Among 12 crystals of three elements, a crystal with an effective electron mass of 0.26 mₑ is sought, with a tolerance of 0.03 mₑ. Each candidate is calculated in turn, using PBE+D3(BJ) in Quantum ESPRESSO 7.5. Before these calculations, all structures were relaxed with PBE. The minimum direct gap of each candidate is known from earlier calculations. The following table lists these values.

```
candidate  structure  minimum direct gap (eV)
MgZn6O7         Imm2                    0.912
K5LiSe3        P-62m                    1.413
CsRbCl2       P4/mmm                    4.913
Al2BN3          Immm                    3.437
GaBP2            R3m                    1.167
Li3NO4          Pnma                    5.395
GaIn3O6           R3                    1.265
LaClO         P4/nmm                    4.158
MgZnTe2         P3m1                    1.225
MgZnTe2        P-4m2                    1.473
Si2CO6            C2                    6.139
CdAs2O6        P-31m                    2.217
```

Earlier results for crystals of three elements show that those with a larger minimum direct gap mostly have a larger effective electron mass. This guides the choice of candidates. The first candidate, LaClO, gives 0.89 mₑ. Since the result lies above the target, a crystal with a smaller minimum direct gap is taken next: MgZnTe2 (P-4m2), at 1.473 eV, which gives 0.13 mₑ. A straight line through the last two points indicates a minimum direct gap of about 1.932 eV, and CdAs2O6, whose minimum direct gap of 2.217 eV is the nearest among the rest, returns 0.25 mₑ. This value is within the tolerance. The search thus ends after three runs with this crystal.